Finding a change in volume per atom match among cadmium-doped crystals

Goal: among 9 cadmium-doped crystals, find one with a change in volume per atom of −1.99 %, within 0.10 %. Change in volume per atom is calculated one candidate at a time with PBEsol in VASP. For each candidate, distance to the site's neighbours is already known from earlier calculations:

| candidate | crystal structure | defect | mean distance to neighbours (Å) |
|---|---|---|---|
| MgZnSiO4 | I2_12_12_1 | Cd-doped, cell of 28 atoms | 2.166 |
| Zn4HgTe5 | I-4 | Cd-doped, cell of 40 atoms | 2.797 |
| InGaZnO4 | R3m | Cd-doped, cell of 28 atoms | 2.140 |
| Zn2TeSe | P-4m2 | Cd-doped, cell of 32 atoms | 2.694 |
| KInTe2 | I4/mcm | Cd-doped, cell of 32 atoms | 2.855 |
| Al4InSb5 | R3m | Cd-doped, cell of 30 atoms | 2.769 |
| MgZnTe2 | P-4m2 | Cd-doped, cell of 32 atoms | 2.811 |
| TlBiSeS | R3m | Cd-doped, cell of 28 atoms | 2.871 |
| Ga5As3P2 | R3m | Cd-doped, cell of 30 atoms | 2.531 |

Earlier results on cadmium-doped crystals show a trend: where distance to the site's neighbours is larger, change in volume per atom is mostly smaller. Candidates are chosen with this in mind.

1. Run 1, Cd-doped KInTe2: −0.64 %.
2. Result too high. Next candidate Cd-doped TlBiSeS, distance to the site's neighbours 2.871 Å, larger than before. Result −2.06 %.

Target met. This crystal ends the search after two runs.